**Finding a crystal with a chosen minimum direct gap among films that contain nitrogen**

I look for a minimum direct gap of 1.432 eV, within 0.060 eV, among 10 films that contain nitrogen. Each candidate is calculated separately with PBE in the unnamed code. I start from the mean nearest-neighbour distances calculated earlier for each candidate.

\begin{tabular}{lrrr}
\hline
candidate & crystal structure & film & mean nearest-neighbour distance (Å) \\
\hline
NbN(110) & I4\_1md & 5.1 Å & 2.123 \\
Sc2InN3(010) & Immm & 9.2 Å & 2.231 \\
GaAlN2(11-20) & P3m1 & 9.5 Å & 1.876 \\
Sc3Al2N5(100) & C2/m & 13.9 Å & 2.039 \\
Sc2AlN3(110) & I4/mmm & 6.6 Å & 2.065 \\
GaInAsN(11-20) & R3m & 3.7 Å & 2.111 \\
In5AsN4(100) & Imm2 & 7.3 Å & 2.186 \\
TaAlN2O(010) & Cc & 6.1 Å & 1.796 \\
Al2BN3(100) & Cmc2\_1 & 13.4 Å & 1.695 \\
Al3AsN2(100) & – & 10 Å, As at the surface & 1.971 \\
\hline
\end{tabular}

I rely on a trend seen in earlier results for films that contain nitrogen: a larger mean nearest-neighbour distance usually means a smaller minimum direct gap.

In5AsN4(100) comes first. It gives 0.648 eV. That is below the target. Next is Al3AsN2(100), with a smaller mean nearest-neighbour distance of 1.971 Å. Result: 1.408 eV. That is the crystal sought. I needed two runs to find it.